Find which of 12 lead-doped crystals has a change in volume per atom within 0.060 % of 1.353 %. Each candidate is calculated in turn, using PET-OMAD-S in UPET. For reference, earlier calculations provide the distance to the site's neighbours of every candidate:

```
candidate	crystal structure	defect	mean distance to neighbours (Å)
Nb2AlC	P6_3/mmc	Pb-doped, cell of 32 atoms	3.0215
In2Pt	antifluorite	Pb-doped, cell of 24 atoms	2.8048
NbWMo	P3m1	Pb-doped, cell of 27 atoms	2.8372
Zr5Ga3O	P6_3/mcm	Pb-doped, cell of 36 atoms	2.8458
Al4AsP3	Amm2	Pb-doped, cell of 32 atoms	2.6312
GaInSb2	R3m	Pb-doped, cell of 28 atoms	2.8842
TaNbC2	P-6m2	Pb-doped, cell of 36 atoms	2.5103
Mo	bcc	Pb-doped, cell of 32 atoms	2.8092
Ga2O3	R-3c	Pb-doped, cell of 40 atoms	2.2246
TiTaAl4	Amm2	Pb-doped, cell of 36 atoms	2.8995
InAgO2	R-3m	Pb-doped, cell of 28 atoms	2.2820
InSb	zinc blende	Pb-doped, cell of 32 atoms	2.9131
```

Among lead-doped crystals, a larger distance to the site's neighbours has mostly gone with a smaller change in volume per atom in earlier results, and we use this to choose.

Starting with Pb-doped InAgO2, the calculated change in volume per atom is 2.258 %. Above target, so the next candidate has a larger distance to the site's neighbours. This is Pb-doped Al4AsP3, at 2.6312 Å, giving 1.890 %. The value is too high. Moving to a larger distance to the site's neighbours, Pb-doped Mo (2.8092 Å) gives 1.334 %. The result agrees with the target of 1.353 % within the tolerance, so this is the crystal sought.